The task is to find the share of N replaced by P at which the lattice parameter a of GaN (zinc blende) reaches 5.50 Å, within 0.05 Å. Each run is a PBE calculation in the unnamed code. Calculations can be performed at 0, 25, 50, 75 and 100 % only.

Starting at 50 %, the run returns 5.04 Å. The result lies below the target. To find the direction, a second run at 0 % is needed, and it gives 4.55 Å. A straight line through the last two runs reaches the target at about 97 %. The nearest available setting is 100 %, which gives 5.51 Å. That lies within the tolerance, which ends the search.